This report tracks a search: we vary the biaxial strain in the (100) plane for LiInO2 (I4_1/amd) until its band gap reaches 1.91 eV within 0.01 eV, calculating with PBEsol in VASP. At present the workflow accepts just the settings 0, +1.2, +2.4 and +3.6 %.

The first run, at +3.6 %, gives 1.68 eV. Because the first run starts at the end of the available range and falls short of the target, the search continues only on the remaining side. Setting +1.2 % follows and yields 1.84 eV. A straight line through the last two runs reaches the target at about +0.2 %. The nearest available setting is 0 %, and it gives 1.91 eV. This falls within the tolerance, which completes the search in three runs.

The table below lists all runs described above, in the order in which we made them.

| strain (%) | band gap (eV) |
|---|---|
| 3.6 | 1.68 |
| 1.2 | 1.84 |
| 0 | 1.91 |